### Adjustment of biaxial strain in the (100) plane for a prescribed minimum direct gap of GeS (Pnma)

The biaxial strain in the (100) plane at which the minimum direct gap of GeS (Pnma) comes to 2.02 eV, within 0.04 eV, is sought. Calculations were performed with HSE06@PBE in GPAW. Prior to these calculations, all structures were relaxed with rev-vdW-DF2. No settings other than -2.4, -1.2, 0, +1.2 and +2.4 % were considered in the calculations.

At 0 %, the first run yields 1.77 eV. As the value is too low and a single run gives no direction, a further run at +2.4 % is required. It gives 2.09 eV. The target lies between the results at 0 % and +2.4 %, so +1.2 %, which lies between them, is taken next. It gives 2.00 eV. This value lies within the tolerance, so the search was concluded after three runs.